Which of the crystals of four elements has the desired density of states near the Fermi level?

One at a time, 9 crystals of four elements are examined with PBE+D3 in VASP to find a crystal whose density of states near the Fermi level comes to 0.56 states/eV per atom, within 0.02 states/eV per atom. Before these calculations, the structures were relaxed with a different method, PBE+D3(BJ). As a guide, the following table gives the mean atomic mass of each crystal, already known.

| candidate | mean atomic mass (u) |
|---|---|
| Na2Ga2TeSe3 (P3m1) | 68.74 |
| NaGaSeS (P3m1) | 50.94 |
| Cu2SiPbO4 (Pmmm) | 53.30 |
| Li2SiPbO4 (Pmmm) | 39.15 |
| Al2B2PN3 (R3m) | 18.57 |
| Ag2SiPbO4 (Pmmm) | 64.38 |
| GaAgSeS (P3m1) | 72.16 |
| CdAu2GeO4 (P-3m1) | 80.37 |
| Ga2Hg2TeSe3 (P3m1) | 113.14 |

Among crystals of four elements, previous calculations indicate that a higher mean atomic mass usually goes with a higher density of states near the Fermi level. This trend informs which candidate to examine next. The first candidate is Cu2SiPbO4, whose density of states near the Fermi level comes out as 0.21 states/eV per atom. The result falls short of the target, and the search turns to a higher mean atomic mass. The choice is CdAu2GeO4, at 80.37 u, which yields 0.55 states/eV per atom. That matches the target of 0.56 states/eV per atom, so this crystal is the one being looked for.